The question for this entry: at which strain along [0001] under uniaxial stress does the band gap of BaTiO3 (R3m) reach 2.685 eV, within 0.010 eV? We answer it with PBE calculations in FLEUR. Runs are possible only at -2, -1, 0, +1 and +2 %.

At -2 % the result is 2.464 eV. With the first run at an end of the range and its value too low, there is just one side left to search. Next in line is 0 %, giving 2.607 eV. The linear estimate from the two latest results is about +1.1 %. At +1 %, the nearest available setting, the result is 2.678 eV. The result lies within the tolerance, and we stop the search at this point.